## Finding the pressure at which NaLi2TiCuSe4 (P-42m) reaches a target volume per atom

The task is to find the pressure at which NaLi2TiCuSe4 (P-42m) has a volume per atom of 24.608 Å³, to within 0.100 Å³. Each run uses PBE in CP2K. Runs can only be done at 0, 1, 2 and 4 GPa. Nothing in between is available.

A first run at 0 GPa gives a value of 25.463 Å³. So far the result is too high. It is known that pressure lowers the volume per atom. This points to 2 GPa as the next setting, and it gives 23.823 Å³. A straight line through the last two runs reaches the target at about 1.0 GPa. The nearest available setting is 1 GPa, which gives 24.558 Å³. This meets the tolerance, which ends the search after three runs.